At which share of N replaced by C does the density of Zr3HfN4 (I4/mmm) reach 8.39 g/cm³, within 0.04 g/cm³? Calculations with PET-MAD-S 1.6 in UPET 0.3.1 answer this. We can compute the crystal only at 0, 37.5, 50, 75 and 100 %.

The first run, at 75 %, gives 8.19 g/cm³. That is too low, and one run does not show which way to go, so we try 100 %. It gives 7.98 g/cm³. A linear estimate places the target around 51 %. We take the nearest setting, 50 %, and obtain 8.38 g/cm³. The value falls inside the tolerance around the target, which ends the search after three runs.